Among 10 crystals of two elements, the search is for a crystal with a Young's modulus of 77.0 GPa, allowing 3.0 GPa. Each candidate's Young's modulus is computed in turn with revPBE+D3(BJ) in GPAW 26.7.0.

The following table gives the volume per atom for every candidate, taken from earlier calculations.

| candidate | structure | volume per atom (Å³) |
|---|---|---|
| BP | wurtzite | 11.30 |
| ZnO | zinc blende | 12.10 |
| InP | wurtzite | 25.19 |
| ZnSe | zinc blende | 22.29 |
| AlH3 | Fd-3m | 11.16 |
| GaH3 | Fd-3m | 12.56 |
| ZnTe | zinc blende | 27.58 |
| LaHg | CsCl type | 28.62 |
| ZnS | zinc blende | 19.19 |
| GaP | wurtzite | 20.37 |

In crystals of two elements, as earlier calculations show, a larger volume per atom mostly coincides with a lower Young's modulus. The search takes this tendency as its guide.

The first candidate is ZnTe, whose Young's modulus comes out as 59.3 GPa.

The result falls short of the target, and the search turns to a smaller volume per atom. The choice is InP, at 25.19 Å³, which yields 79.3 GPa.

With this value close to 77.0 GPa, the search has found its crystal after two runs.